Formation energy as a selection criterion for crystals that contain titanium

This section describes a search among 9 crystals that contain titanium for one whose formation energy equals -2.4121 eV/atom, within 0.0800 eV/atom. Each candidate is calculated individually with r2SCAN in GPAW 26.7.0.

The following table lists the candidates and their known mean atomic mass.

| candidate | structure | mean atomic mass (u) |
|---|---|---|
| Cs2TiPCl | P-6m2 | 76 |
| TiTa2Ru3 | P4/mmm | 119 |
| TiAl6W | C2/m | 49 |
| Ti2SnPb3O9 | Pm | 65 |
| CdTiO3 | I4/mcm | 42 |
| Ti4AlInN2 | P-6m2 | 45 |
| CaTiO3 | Amm2 | 27 |
| Ti3Ga | P4/mmm | 53 |
| TiTa3C4 | Cmmm | 80 |

In earlier results for crystals that contain titanium, those with a higher mean atomic mass have mostly shown a higher formation energy. The search makes use of this relation when selecting candidates.

Starting with TiTa3C4, the result obtained is -0.8507 eV/atom. The value lies above the target. The search therefore moves to CdTiO3, whose mean atomic mass of 42 u is lower, and obtains -2.4501 eV/atom. This crystal is therefore the one sought, and the search ends after two runs.